Task: among 11 crystals with the Heusler structure, find one whose shear modulus is 109 GPa, within 4 GPa. Candidates are computed one after another. We use PET-OMat-S in UPET 0.3.1.

The volume per atom of every candidate is known from earlier calculations. It is shown below.

```
candidate,volume per atom (Å³)
BeAlCo2,10.3
Co2AgSn,14.5
LuMnRh2,16.3
In2CoCu,16.1
Li2MnSn,16.7
TaAlFe2,12.9
Li2NdSm,27.6
Al2CoRu,12.6
TiCr2Mo,13.7
CrGaCo2,11.7
LiCd2Ru,17.1
```

We limit the rule to crystals with the Heusler structure. For these, earlier results show that a larger volume per atom mostly means a lower shear modulus. The next candidate is chosen accordingly. First candidate: Li2NdSm, with a shear modulus of 9 GPa. This is too low. So a crystal with a smaller volume per atom comes next. That is Li2MnSn, with a volume per atom of 16.7 Å³. It gives 19 GPa. Too low. The next candidate needs a smaller volume per atom. We take BeAlCo2, at 10.3 Å³. The result is 108 GPa. This crystal fits. The search is complete after three runs.